We look for the pressure that brings the lattice parameter c of Ta4PtSnC4 (P3m1) to 14.0986 Å, with a tolerance of 0.0100 Å. The calculations use PET-MAD-S 1.6 as implemented in UPET. The calculations are limited to a fixed set of settings, namely 0, 1.5, 3 and 4.5 GPa.

At 3 GPa, the starting point, the result is 14.1888 Å.

So far the value is too high. Since pressure usually shortens the lattice parameters, the next run moves to the side that this points to, with 4.5 GPa, and gives 14.0999 Å. That is within the tolerance, so the search stops here.